Among 9 films with (11-20) faces, you look for a maximum atomic spin moment of 1.8 μB, with a tolerance of 0.1 μB. The calculations run one by one in SIESTA with PBEsol. You start from structures that were already relaxed with PBE. The table below lists the density of states near the Fermi level of each candidate, taken from earlier calculations.

\begin{tabular}{lrrr}
\hline
candidate & crystal structure & film & DOS within 0.2 eV of the Fermi level (states/eV per atom) \\
\hline
MnCoS2(11-20) & R-3m & 5.3 Å & 0.7 \\
TiNbN2(11-20) & P-6m2 & 8.8 Å & 0.6 \\
NiPd(11-20) & R-3m & 8.1 Å & 1.8 \\
MnCoGe(11-20) & P6\_3/mmc & 8.2 Å & 0.9 \\
CoNiRu(11-20) & P3m1 & 5.2 Å & 1.7 \\
CoCu(11-20) & WC type & 7.5 Å & 1.1 \\
Mn2TeS(11-20) & R3m & 6.3 Å & 0.5 \\
TiMnSbAs(11-20) & P3m1 & 3.7 Å & 0.5 \\
Fe3Co2Ni(11-20) & P-3m1 & 8.0 Å & 0.9 \\
\hline
\end{tabular}

For films with (11-20) faces, previous calculations show that density of states near the Fermi level and maximum atomic spin moment mostly move in opposite directions. A higher density of states near the Fermi level thus points to a smaller maximum atomic spin moment, and we choose accordingly. For NiPd(11-20), the first candidate, you obtain 0.9 μB. That is too low, so the next candidate has a lower density of states near the Fermi level: CoCu(11-20), with 1.1 states/eV per atom. It gives 1.9 μB. That matches the target of 1.8 μB, and the search ends after two runs.